**Search among crystals of four elements for a given formation energy**

Target: a formation energy of -2.24 eV/atom, within 0.09 eV/atom, among 10 crystals of four elements. Candidates are run one by one with PBEsol in VASP. Candidates and their volume per atom, known from earlier calculations:

```
candidate    structure  volume per atom (Å³)
HfGe2SnO8         Cmm2                10.842
Ti2CdSiO6        P-3m1                11.326
ZrHf2Pb3O9        Amm2                14.196
HfTaNb2C2         P3m1                14.184
AlGa2InAs4       P-42m                24.059
AlIn2AsN2           Cm                17.427
Cu8Te3SeS4        Cmm2                17.402
AlSbAsP         Pmn2_1                24.572
SrLaNi2S6        Fm-3m                18.212
Ga4In2As3P3         Cm                23.039
```

The choice is guided by earlier results for crystals of four elements: where the volume per atom is larger, the formation energy is mostly higher as well. The search starts with AlIn2AsN2, which gives -0.20 eV/atom. That is too high, so a crystal with a smaller volume per atom is next: HfGe2SnO8, at 10.842 Å³. It gives -2.19 eV/atom. With this result the search is complete: this crystal meets -2.24 eV/atom.